Crystals of space group P2/m that contain platinum with a prescribed mean nearest-neighbour distance

A mean nearest-neighbour distance of 2.46 Å, within 0.03 Å, is sought among 13 crystals of space group P2/m that contain platinum, calculating the candidates one by one with PBEsol in Quantum ESPRESSO. Already known for each candidate is the mean atomic mass, listed as follows.

| candidate | mean atomic mass (u) |
|---|---|
| AlCu2Pt | 87.29 |
| FeNiPt2 | 126.17 |
| FeCoNiPt | 92.14 |
| PtSnS4 | 73.67 |
| FeNiPdPt | 104.01 |
| CoPd2Pt | 116.71 |
| PtSnTe4 | 137.36 |
| FeNi2Pt | 92.08 |
| Co5Pt | 81.62 |
| CoNiPdPt | 104.78 |
| PtSnSe4 | 104.95 |
| Cu2PdPtO4 | 61.57 |
| PtSnO4 | 62.96 |

For crystals of space group P2/m that contain platinum, earlier results show that a higher mean atomic mass mostly goes with a larger mean nearest-neighbour distance, and this guides the choice.

1. The search starts with PtSnO4, which gives 2.01 Å.
2. Since the result is too low, PtSnSe4 is taken next, with its higher mean atomic mass of 104.95 u. It gives 2.56 Å.
3. A linear estimate from the last two results places the target near a mean atomic mass of 97.32 u. The closest remaining candidate is FeCoNiPt (92.14 u), which gives 2.54 Å.
4. Since the result lies above the target, the next candidate should have a lower mean atomic mass. The choice is AlCu2Pt (87.29 u), giving 2.57 Å.
5. For AlCu2Pt, the result departs from the target despite the rule of thumb. The mean atomic mass is evidently not the only factor, and the search proceeds. Since the result is too high, PtSnS4 is taken next, with its lower mean atomic mass of 73.67 u. It gives 2.41 Å.
6. The last two results, joined by a straight line, point to a mean atomic mass of about 77.93 u. Of the remaining crystals, Co5Pt, with 81.62 u, is closest and gives 2.45 Å.

The result meets the target of 2.46 Å within the tolerance, so this is the crystal sought.